**Finding the biaxial strain in the (001) plane that gives AlIr (CsCl type) the wanted volume per atom**

At which biaxial strain in the (001) plane does the volume per atom of AlIr (CsCl type) reach 13.28 Å³, within 0.01 Å³? We answer this with calculations using PBEsol in the unnamed plane-wave code. Only the settings -1.5, -1, -0.5 and 0 % can be used for the runs, so we have to pick from this list.

Our first run is at −0.5 %. It gives 13.30 Å³.

Our result is too high, so we need to move the setting. We know that stretching a crystal usually gives it more volume. That points us to −1 %, which gives 13.28 Å³. This result is within the tolerance, and we are done after two runs.